**Setting the minimum optical phonon frequency of CO2 (rutile) by adjusting the pressure**

The task is to find the pressure that brings the minimum optical phonon frequency of CO2 (rutile) to 151.61 cm⁻¹ within 3.00 cm⁻¹. I use r2SCAN+rVV10 in the unnamed code for each run. For the calculations, I am limited to 0, 2, 4 and 6 GPa.

A first run at 0 GPa yields 108.64 cm⁻¹.

Starting from the extreme setting gave a value that is too low, so I move inward to 4 GPa. The result is 149.61 cm⁻¹.

With this I have met the target of 151.61 cm⁻¹ after two runs.